For MgPdSb (half-Heusler), the linear thermal expansion coefficient at 300 K is to be brought to 14.22 ×10⁻⁶/K, within 0.30 ×10⁻⁶/K, by varying the share of Pd replaced by Ag. Calculations with PET-OMAD-S in UPET supply the values. Runs can be performed at 0, 25, 50, 75 and 100 % and at no other settings.

The first run, at 0 %, gives 13.72 ×10⁻⁶/K. A value too low at the extreme setting leaves settings on one side only. Of these, 25 % comes next. Its result is 14.40 ×10⁻⁶/K. This is within the tolerance, and the search ends. Exactly 14.22 ×10⁻⁶/K would correspond, by interpolation, to about 18.4 %.